Picking a crystal by its elastic constant C13 from crystals that contain bromine

Which of 12 crystals that contain bromine has an elastic constant C13 of 5.01 GPa, within 1.00 GPa? I calculate the elastic constant C13 with PET-OMat-S in UPET 0.3.1, one candidate at a time. For each candidate, the mean nearest-neighbour distance is known from earlier work, and I collect the values in the following table.

| candidate | mean nearest-neighbour distance (Å) |
|---|---|
| Cs4PBr (R-3m) | 3.563 |
| CsSnBrCl2 (P4/mmm) | 3.076 |
| NaYBr2Cl2 (R3m) | 2.852 |
| NiAgAsBr (R3m) | 2.522 |
| CsLiBr2 (P4/nmm) | 2.872 |
| Cu2SbBr (R-3m) | 2.705 |
| Sr10As5Br4Cl (R-3m) | 3.155 |
| Ca2PBr (R-3m) | 2.934 |
| Fe2AsBr (R-3m) | 2.508 |
| Y2ZnP2Br2 (R3m) | 2.575 |
| Tl3BrCl2 (P-6m2) | 3.286 |
| Cs2NiBrCl5 (I4mm) | 2.595 |

Among crystals that contain bromine, earlier results show that a larger mean nearest-neighbour distance mostly comes with a lower elastic constant C13. So I use the mean nearest-neighbour distance to decide which candidate to try. I begin the search with CsSnBrCl2 and obtain 7.20 GPa. Since the value is too high, I move to Sr10As5Br4Cl, whose mean nearest-neighbour distance is larger at 3.155 Å. The result is 14.66 GPa. This does not follow the rule of thumb: the result for Sr10As5Br4Cl is further from the target. So mean nearest-neighbour distance is not everything, and the search goes on. I need a lower value, so I go to a crystal with a larger mean nearest-neighbour distance. For Tl3BrCl2, with 3.286 Å, I get 13.96 GPa. This is too high, so I take a crystal with a larger mean nearest-neighbour distance next: Cs4PBr, whose mean nearest-neighbour distance is 3.563 Å. It gives 4.81 GPa. This is the crystal I was looking for, so the search ends after four runs.